## Finding the share of Pd replaced by Au that gives SrPd2Ge2 (I4/mmm) a chosen density of states near the Fermi level

Which share of Pd replaced by Au yields a density of states near the Fermi level of 0.428 states/eV per atom (within 0.009 states/eV per atom) for SrPd2Ge2 (I4/mmm)? We answer with SCAN calculations in VASP. The calculations start from structures already relaxed with r2SCAN. The set of possible settings consists of 0, 25, 50, 75 and 100 % and nothing in between.

The search begins at 25 %, which gives 0.471 states/eV per atom.

The value is too high. A single run cannot show the direction, so a second run at 0 % follows and gives 0.506 states/eV per atom.

A straight line through the last two runs reaches the target at about 56 %. The nearest available setting, 50 %, gives 0.431 states/eV per atom.

We accept this result, since it falls within the tolerance around the target 0.428 states/eV per atom. The search ends after three runs.